AlN (zinc blende): setting the minimum direct gap by varying the biaxial strain in the (111) plane

For AlN (zinc blende), the biaxial strain in the (111) plane is sought at which the minimum direct gap comes to 3.747 eV (within 0.020 eV). Calculations with PBEsol in VASP 6.6.1 were used for this. Apart from 0, +0.75, +1.5 and +2.25 %, no settings are accessible to the runs.

Starting at +2.25 %, the result is 3.577 eV. A result that is too low at the edge of the range leaves only one direction open. Accordingly, +0.75 % was chosen next, giving 3.909 eV. A linear estimate from the last two runs puts the target at about +1.48 %. The closest setting available, +1.5 %, was used and gives 3.742 eV. With this, the tolerance is satisfied and the search was stopped.